# Which of the crystals of space group C2/m that contain germanium has the wanted minimum direct gap

The aim is to find, among 14 crystals of space group C2/m that contain germanium, one with a minimum direct gap of 0.70 eV, within a tolerance of 0.10 eV. The calculations use PBE in GPAW and are done one candidate at a time. Earlier calculations give the volume per atom for every candidate, as shown in the following table.

```
candidate     volume per atom (Å³)
HfGe3O8                     10.536
SiGe4SnN8                   10.522
Mg4SiGeO8                   10.349
Ge3Sn2Te5                   29.213
In2Ge2O7                    13.515
Sc2Ge3Te3Se3                26.102
Sr2ZrGeO6                   12.743
SiGe3O8                      9.341
Rb2GeS3                     32.267
Si4Ge                       21.116
Ge6Te3Se2S                  24.239
Si3Ge                       21.272
SiGe4                       23.165
SiGe                        22.085
```

For crystals of space group C2/m that contain germanium, earlier results suggest that a larger volume per atom usually comes with a smaller minimum direct gap, and the search follows this. The first candidate is In2Ge2O7, whose minimum direct gap comes out at 1.79 eV. The value is too high, which points to a larger volume per atom. The next choice, Si4Ge at 21.116 Å³, yields 0.92 eV. A linear estimate from the last two results points to a volume per atom of about 23.038 Å³. The closest candidate left is SiGe4, at 23.165 Å³. It gives 0.27 eV. Drawing a straight line through the last two results, we expect the target near a volume per atom of 21.810 Å³. SiGe, with 22.085 Å³, is the nearest remaining candidate and gives 0.64 eV. This crystal meets the target of 0.70 eV, and the search stops after four runs.